Finding the biaxial strain in the (0001) plane at which W3MoSe4S4 (P3m1) reaches a target volume per atom

Calculations with PBE+D3(BJ) in VASP were used to determine the biaxial strain in the (0001) plane at which W3MoSe4S4 (P3m1) attains a volume per atom of 18.24 Å³, within 0.04 Å³. Only the settings -3, -2, -1 and 0 % are accessible in the present set of runs.

A first calculation at 0 % results in 18.56 Å³. At this stage the result was too high. It is known that stretching a crystal usually gives it more volume, so -1 % was chosen next, giving 18.25 Å³. This lies within the tolerance, and the search for 18.24 Å³ ended after two runs.